# Dependence of the mean nearest-neighbour distance of SiC (zinc blende) on biaxial strain in the (111) plane

At which biaxial strain in the (111) plane does the mean nearest-neighbour distance of SiC (zinc blende) come to 1.8515 Å, within a tolerance of 0.0020 Å? This is established through calculations with PBE+D3 using GPAW 26.7.0. The set of permitted settings comprises -3, -1.5, 0, +1.5 and +3 % and nothing beyond these.

The search begins at +3 %, where the result is 1.8975 Å. It is known that stretching a crystal usually moves its atoms apart. As the value at this stage is too high, the search proceeds to +1.5 %, which gives 1.8961 Å. Although the previous step moved toward the target, it fell short. The search continues further at 0 %, which yields 1.8937 Å. Since the previous change was in the right direction but too small, the setting is advanced to -3 %, where the result is 1.8521 Å. This agrees with the target within the tolerance, so no further calculation is required.